# Searching crystals that contain sulfur for a wanted volume per atom

Using vdW-DF-C09 in SIESTA, we calculate the volume per atom of 9 crystals that contain sulfur one by one until we find a volume per atom of 19.3 Å³ within 0.4 Å³. As a guide we use the mean atomic mass, known for all candidates and listed below.

| candidate | mean atomic mass (u) |
|---|---|
| SiSeS (P2/m) | 46 |
| Zn2Ga2S5 (P-3m1) | 48 |
| ZrTiSeS3 (P3m1) | 52 |
| In2SeS (P-6m2) | 85 |
| VWTe2SeS (P3m1) | 100 |
| WS2 (R3m) | 83 |
| YBi2SbS6 (Cm) | 82 |
| Ti2TeSe2S (Cm) | 69 |
| Bi4SeS5 (Pm) | 108 |

For crystals that contain sulfur, earlier results suggest a simple rule: a higher mean atomic mass usually means a larger volume per atom. We let this rule steer the search. The first calculation, for In2SeS, gives 27.8 Å³. The value exceeds the target, so SiSeS, with a lower mean atomic mass of 46 u, comes next and gives 19.6 Å³. That makes it the crystal we set out to find.